Which of 11 crystals of space group Pm has a volume per atom of 32.1 Å³, within 0.4 Å³? We answer this by calculating one candidate at a time with PBE+D3(BJ) in GPAW.

The following table gives the known mean atomic mass of the candidates.

\begin{tabular}{lr}
\hline
candidate & mean atomic mass (u) \\
\hline
W3MoTeSe4S3 & 98.9 \\
GaAgSeS & 72.2 \\
AlGaIn2Se2S2 & 68.6 \\
InBi2SbTe6 & 142.0 \\
W2Sn2Se5S3 & 91.3 \\
W3MoSe3S5 & 87.1 \\
Ga2In6Te3Se5 & 100.4 \\
WMo3Te7Se & 120.3 \\
NbMo3Se5S3 & 72.6 \\
WMoTe4 & 131.7 \\
PtSnSe2S2 & 89.3 \\
\hline
\end{tabular}

Among crystals of space group Pm, a higher mean atomic mass mostly goes with a larger volume per atom, as earlier results show. We use this to choose which candidate to calculate.

1. The first candidate is WMoTe4. Its volume per atom comes out as 24.3 Å³.
2. The value falls short of the target. A candidate with a higher mean atomic mass is InBi2SbTe6 (142.0 u), and its result is 32.0 Å³.

Hence this crystal is the one we set out to find, and the search ends.